# Screening films that contain lanthanum by density of states near the Fermi level

Which of 16 films that contain lanthanum has a density of states near the Fermi level of 1.55 states/eV per atom, within 0.05 states/eV per atom? Candidates are calculated one at a time with PBEsol using the unnamed code. Previously calculated values of the mean nearest-neighbour distance are shown below. Each row is one candidate.

```
candidate         crystal structure                    film  mean nearest-neighbour distance (Å)
La2Co2Se2O3(100)             I4/mmm                   6.0 Å                               2.1872
LaMnSi2(001)                   Cmcm                   6.0 Å                               2.5229
LaRu2As2(100)                I4/mmm                   8.4 Å                               2.5216
La2CoCuO6(11-20)                R-3                   5.5 Å                               1.9347
LaPrMn2As2(100)                   –  8 Å, Pr at the surface                               2.5078
Ba3LaAs2(100)                  Immm                   4.7 Å                               3.0855
LaScSb(100)                  I4/mmm                   6.7 Å                               3.0722
La2Al2I(11-20)             P6_3/mmc                   4.4 Å                               2.9270
La2GaCo2Si(100)                   –  8 Å, Ga at the surface                               2.4496
La2Al2GaAs(010)                Imm2                   6.5 Å                               2.7005
LaMg2Zn2(100)                I4/mmm                   8.6 Å                               2.7167
LaRhSi3(100)                   I4mm                   8.5 Å                               2.5077
LaTiGe2(001)                   Cmcm                   4.1 Å                               2.6773
LaInO(100)                   P4/nmm                  10.1 Å                               2.5003
La2BC3(001)                       –  13 Å, B at the surface                               1.7592
LaPbSe2(110)                      –  8 Å, Pb at the surface                               2.9609
```

Earlier results for films that contain lanthanum show a trend. Those with a larger mean nearest-neighbour distance mostly have a higher density of states near the Fermi level. This trend guides the choice of candidates. First, La2BC3(001) is calculated. It gives 0.47 states/eV per atom. The value falls short of the target. The search moves to a larger mean nearest-neighbour distance. LaTiGe2(001) has 2.6773 Å and gives 1.41 states/eV per atom. The linear estimate for the mean nearest-neighbour distance is about 2.8140 Å. Of the remaining crystals, LaMg2Zn2(100) is closest, at 2.7167 Å. The value is 0.83 states/eV per atom. LaMg2Zn2(100) did not follow the tendency. Its result is further from the target. The mean nearest-neighbour distance is not the whole story, and the search goes on. To raise the value, a larger mean nearest-neighbour distance was needed. Ba3LaAs2(100), with a mean nearest-neighbour distance of 3.0855 Å, came next and gave 1.54 states/eV per atom. The search is complete after four runs. This crystal meets the target.